We want a band gap of 3.563 eV for PbSeO3 (single layer), within 0.010 eV. The setting to change is the biaxial strain in its plane. All runs are WC calculations in GPAW. Before these calculations, all structures had been relaxed with PBEsol. The available settings are -1.5, 0, +1.5 and +3 %. Runs at any other setting are not possible.

The first setting is +1.5 %. It gives 3.643 eV. This is too high. One run does not show which way to go, so we try -1.5 %. It gives 3.787 eV. Fit a straight line to the last two points. It predicts the target at about +3.2 %. So we try +3 %, which gives 3.565 eV. The value matches 3.563 eV within the tolerance, and no further run is needed.